Selection of crystals that contain hafnium by Debye temperature

The search seeks, among 14 crystals that contain hafnium, one with a Debye temperature of 174 K to within 10 K, calculating each candidate in turn with PBE in VASP. Earlier calculations give the following volumes per atom for the candidates.

```
candidate         structure  volume per atom (Å³)
CsRbHfF6               P3m1                19.680
HfN               rock salt                11.654
HfVN2                P4/mmm                10.539
HfCrN2               P4/mmm                10.619
Hf2SiGeO8              Immm                10.795
Mg2ZrHfO6            P4/mmm                13.663
HfGe2SnO8              C222                12.614
Hf2CdAg                P4mm                20.856
HfGeO4               P2_1/c                11.183
ZrHfGe2O8             I-4m2                12.093
SrHfO3     cubic perovskite                14.177
ScHfRu2              P4/mmm                16.798
HfC               rock salt                12.545
HfNF                    P-1                13.751
```

For crystals that contain hafnium, earlier results indicate that the Debye temperature mostly falls as the volume per atom rises: a larger volume per atom usually means a lower Debye temperature. This informs the selection.

Starting with HfN, the result is 492 K. The value is too high. CsRbHfF6 is calculated next, because its volume per atom of 19.680 Å³ is larger. The result is 167 K. This meets the target of 174 K within the tolerance, so the crystal is the one looked for.